**Screening crystals of space group P4_2/mnm by volume per atom**

The search covers 10 crystals of space group P4_2/mnm. Target: a volume per atom of 12.12 Å³, within 0.60 Å³. Each candidate is calculated in turn, with LDA in SIESTA 5.4.2.

Below, each candidate appears with its known mean atomic mass.

```
candidate  mean atomic mass (u)
MgO                          20
WS2                          83
SnO2                         50
VO2                          28
WO2                          72
WSe2                        114
AlN                          20
TiO2                         27
InP                          73
Ge                           73
```

Earlier results cover crystals of space group P4_2/mnm. In these, the volume per atom is mostly larger where the mean atomic mass is higher. The search uses this as a guide.

TiO2 is calculated first. It gives 10.11 Å³.

This undershoots. The search turns to VO2, whose mean atomic mass is higher at 28 u. The result is 9.38 Å³.

VO2 breaks the rule of thumb. Its result lies further from the target. So the mean atomic mass is not all that counts. As the result is too low, SnO2 is chosen next, its mean atomic mass of 50 u being higher. It produces 12.19 Å³.

This is the crystal sought. The search ends.